Control of phonon-limited electron mobility at 300 K in Zn2TeS (P-4m2) by biaxial strain in the (001) plane

At which biaxial strain in the (001) plane does the phonon-limited electron mobility at 300 K of Zn2TeS (P-4m2) come to 504 cm²/(V s), within 1 cm²/(V s)? Calculations with PBEsol, performed in Quantum ESPRESSO, are used to answer this. For the mobility, the bands were fitted to HSE06 in VASP, and the electron–phonon couplings come from a GGA in Quantum ESPRESSO. Only the following settings can be evaluated: 0, +1.2, +2.4 and +3.6 %.

The search begins at 0 %, which gives 526 cm²/(V s). The opening run was placed at the end of the range and returned a value above the target. This leaves candidate settings on one side only. The run at +2.4 % follows and yields 510 cm²/(V s). A straight line through the last two runs reaches the target at about +3.3 %. The nearest available setting is +3.6 %, which gives 504 cm²/(V s). This meets the tolerance, and the search is complete after three runs.